Picking a crystal by its minimum direct gap from crystals of space group Cm

To find which of 10 crystals of space group Cm has a minimum direct gap of 0.405 eV, within 0.090 eV, we run PW91 calculations in SIESTA 5.4.2 on one candidate at a time. The table below lists the mean nearest-neighbour distance of every candidate, taken from earlier calculations.

```
candidate    mean nearest-neighbour distance (Å)
MgZn3O4                                   1.9947
Al3GaO6                                   1.8201
Cs2Rb2Se3S3                               2.7675
Cd4Te3Se                                  2.7791
Mg3CdO4                                   2.0269
SiGe                                      2.4202
ZrTi3O8                                   1.9353
MgCd3Se2S2                                2.5699
CdSn3O4                                   2.2310
Ga4As3P                                   2.4502
```

We can use a trend from earlier results: in crystals of space group Cm, a larger mean nearest-neighbour distance usually comes with a smaller minimum direct gap.

Candidate one is MgCd3Se2S2, and its minimum direct gap is 1.060 eV.

The result is above the target, so we move to a larger mean nearest-neighbour distance. The crystal Cs2Rb2Se3S3, at 2.7675 Å, gives 0.980 eV.

To come down, we choose Cd4Te3Se, whose mean nearest-neighbour distance is larger, at 2.7791 Å. Its result is 0.445 eV.

That matches 0.405 eV closely enough, and we have found our crystal.